Searching films that contain silicon for a target ionisation energy

Among 13 films that contain silicon, one with an ionisation energy of 10.02 eV is sought, within 0.20 eV. The candidates are calculated one by one with PBE0@PBE in GPAW. The structures used here come from an earlier relaxation with PBEsol.

The following values of the band gap were calculated earlier. There is one per candidate.

```
candidate          crystal structure                     film  band gap (eV)
In2Si2O7(110)                   C2/m                   15.6 Å          4.914
Si5S2O8(001)                       –    9 Å, S at the surface          4.961
Lu2Si2O7(110)                   C2/m                   15.9 Å          6.706
Si5Ge(010)                      Imm2          5.8 Å, H-capped          2.780
K2SiF6(110)                    Fm-3m                    5.7 Å          9.659
SiTe2(110)                     I-42d                    6.7 Å          2.262
Si2Ge3Sn(100)                  I-4m2          4.1 Å, H-capped          2.854
Si2Ge2SbN3O2(100)                  –  10 Å, Sb at the surface          2.730
SiGeO4(001)                   P2_1/c                    4.7 Å          7.027
Y2Si2O7(110)                    C2/m                    5.4 Å          6.218
Y2Si3N4O3(100)               P-42_1m                    3.8 Å          4.613
Ca4SiGe(101)                  P4/mmm                    8.2 Å          1.924
SiGeN2O(010)                      Cc                   11.3 Å          4.648
```

The choice of candidate relies on earlier results for films that contain silicon. In those results, the ionisation energy is mostly higher where the band gap is larger. The search starts with Y2Si3N4O3(100). The result is 6.31 eV. This is too low. So a crystal with a larger band gap is next: SiGeO4(001), with 7.027 eV. It gives 9.98 eV. This crystal meets the target. No further candidates were checked.